### On the choice of pressure that gives Sc3GaO6 (R3) a desired effective electron mass

For Sc3GaO6 (R3), the aim is to find the pressure at which the effective electron mass comes to 2.03 mₑ within 0.01 mₑ. Calculations with PBE, carried out in VASP, settle the matter. The crystal structures used here had been relaxed beforehand with LDA. It should be kept in mind that the available settings are restricted to 0, 4, 8 and 12 GPa, and no calculation can be performed between or beyond them.

We begin at 0 GPa, where the calculation gives 1.84 mₑ.

The search began at an end of the available settings, where the result proved too low. With every remaining option on the opposite side, the natural next step was 8 GPa, and it produced 1.94 mₑ.

Taking the last two results as lying on a straight line gives an estimate of about 15.2 GPa for the target. The closest setting available is 12 GPa, where the calculation gives 2.03 mₑ.

The result falls within the tolerance of the target, and the search is complete after three runs.